This search asks at which share of Zn replaced by Mg ZnO (rock salt) reaches a lattice parameter a of 4.253 Å, within 0.003 Å. The unnamed code with PBEsol supplies the values. The available runs use 0, 25, 50, 75 and 100 %, and nothing lies in between.

The first run, at 100 %, gives 4.214 Å. The search starts at the end of the available range, but the value there is too low. As a result, every remaining candidate lies on one side, and 50 % comes next. It yields 4.242 Å.

From a straight line through the last two points, the target lies at about 30 %. The nearest setting, 25 %, gives 4.254 Å. The search ends here, since the result matches 4.253 Å within the tolerance.